We determine the thickness of a film with (100) faces for which the minimum direct gap of Zn5Se2S3 (C2) comes to 1.311 eV, within 0.020 eV, by a sequence of calculations with PBEsol in the unnamed plane-wave code. At settings other than 4.3, 8.6, 13 and 17.3 Å, no runs could be done.

At 4.3 Å, the first calculation yields 2.180 eV.
Since the search began at an end of the range and the result there is too high, only one side of the range is left to examine. The calculation at 8.6 Å gives 1.510 eV.
The change was in the right direction but insufficient, so the setting is moved further to 13 Å. This gives 1.384 eV.
The last step went in the right direction but not far enough. The next run is at 17.3 Å, further along, and gives 1.322 eV.
This lies within the tolerance, and the search ends after four runs.